# A survey of crystals of space group Pc in pursuit of a target band gap

Among 10 crystals of space group Pc, the search is for a crystal with a band gap of 0.635 eV, allowing 0.100 eV. Each candidate's band gap is computed in turn with r2SCAN in GPAW 26.7.0.

The table below gives the known mean atomic mass of every candidate.

```
candidate,mean atomic mass (u)
Zn2SiGeN4,35.94
ZrWTe4,130.91
TaNbN2,75.47
Zn2GeSnN4,47.27
Mg2SiGeN4,25.67
Ti2SiGe3,56.95
ZrHfSe4,97.60
Cd3HgSe4,106.71
ZrWSe4,98.49
ZrWS4,67.22
```

Among crystals of space group Pc, previous calculations indicate that a higher mean atomic mass usually goes with a smaller band gap. This trend informs which candidate to examine next. Beginning with Mg2SiGeN4, the band gap is found to be 4.118 eV. The last result lies above the target, which points to a crystal with a higher mean atomic mass. Cd3HgSe4, at 106.71 u, produces 0.624 eV. This crystal fulfils the requirement, and no further candidates need to be examined.